Biaxial strain in the (001) plane needed for a given volume per atom in Zr3HfN4 (P4/mmm)

We search for the biaxial strain in the (001) plane that brings the volume per atom of Zr3HfN4 (P4/mmm) to 11.78 Å³. The tolerance is 0.04 Å³. All runs use PBE in VASP 6.6.1. The runs are limited to -2.4, -1.2, 0, +1.2 and +2.4 %.

The search begins with a run at 0 %, which gives 12.02 Å³. The current value is too high. The next setting follows from physics, because stretching a crystal usually gives it more volume. We choose −2.4 %. It yields 11.58 Å³. A linear estimate from the last two runs points to about −1.3 %. We run at −1.2 %, the closest setting available. The result is 11.80 Å³. This is close enough to the target of 11.78 Å³. The search is complete.